Target: a minimum direct gap of 3.87 eV for LiTaO3 (Cmcm), within 0.01 eV. The biaxial strain in the (100) plane is varied. Runs use PBE in GPAW. The crystal structures come from an earlier relaxation with PBEsol. Runs are available only at -3, -2, -1 and 0 %.

The first run is at -3 %. It gives 3.89 eV. Since the first value was too high and came from an end setting, the search can only move one way. It moves to -1 %, which gives 3.84 eV. By a straight line through the last two results, the target lies near -2.2 %. So the next run is at -2 %. It gives 3.87 eV. That is close enough to 3.87 eV. Search done after three runs.